Target: a density of 8.440 g/cm³ (tolerance 0.020 g/cm³) for Nb2Al3CuRu4 (Amm2), to be reached by adjusting the biaxial strain in the (010) plane. Method r2SCAN, code VASP. Runs are possible at -1.6, -0.8, 0, +0.8 and +1.6 % only.

A first calculation at 0 % yields 8.523 g/cm³. The result so far is too high, and stretching a crystal usually lowers its density. This points to +0.8 %. Result: 8.449 g/cm³. That meets the target of 8.440 g/cm³. Search complete.